The question considered here is at which pressure the density of ScP (rock salt) reaches 3.616 g/cm³, to within 0.020 g/cm³. It is answered by calculations with PBEsol in ABINIT 10.8.3. Calculations can be performed only at the following settings: 0, 4, 8 and 16 GPa.

A first calculation at 0 GPa yields 3.488 g/cm³. The value obtained so far is too low. Since pressure raises the density, the next run is made at 4 GPa, which gives 3.615 g/cm³. This value lies within the tolerance, so no further runs are needed.